We want to know at which strain along [001] under uniaxial stress the mean nearest-neighbour distance of Sn (I4_1/amd) reaches 3.0326 Å, within 0.0010 Å. We answer this with r2SCAN calculations in VASP 6.6.1. Runs are available at -1.2, 0, +1.2 and +2.4 % and at no other settings.

The search opens with a run at 0 %, which gives 3.0387 Å. This is too high. With a single run we cannot tell which direction to move, so a second run is made at +2.4 %. It gives 3.0279 Å.

Fitting a straight line through the last two runs, we expect the target near +1.4 %. The closest setting available is +1.2 %, and there the result is 3.0330 Å. With this result inside the tolerance, we stop after three runs.